Picking one of the crystals that contain iron by its formation energy

We look for a formation energy of -0.3645 eV/atom, within 0.0700 eV/atom, among 13 crystals that contain iron. Each candidate is calculated in turn with PBEsol in VASP.

The table below collects the mean nearest-neighbour distance for every candidate, as found in earlier calculations.

| candidate | structure | mean nearest-neighbour distance (Å) |
|---|---|---|
| InFeCuMo | P4mm | 2.531 |
| ScTaFe2 | Heusler | 2.622 |
| LaIn2Fe | Cmmm | 2.774 |
| CrFeSb2 | P-3m1 | 2.590 |
| Mn2FeCo5 | I4/mmm | 2.429 |
| SrFe2SnO6 | Fm-3m | 2.048 |
| FeCoCuPb | F-43m | 2.631 |
| NdFeS3 | cubic perovskite | 2.431 |
| Fe3CoNi4 | Pm | 2.436 |
| CrFe4 | C2/m | 2.413 |
| Li2FeS3 | Cmc2_1 | 2.215 |
| Fe3PO7 | R3m | 1.740 |
| FeCo8Se6S2 | I4/mmm | 2.216 |

Among crystals that contain iron, a larger mean nearest-neighbour distance has mostly gone with a higher formation energy in earlier results. The search uses this to pick candidates.

First calculated: Fe3CoNi4, giving 0.0050 eV/atom. Since the value lies above the target, we take FeCo8Se6S2, whose mean nearest-neighbour distance is smaller at 2.216 Å. Its result is -0.3879 eV/atom. That matches the target -0.3645 eV/atom within the tolerance, and the search ends after two runs.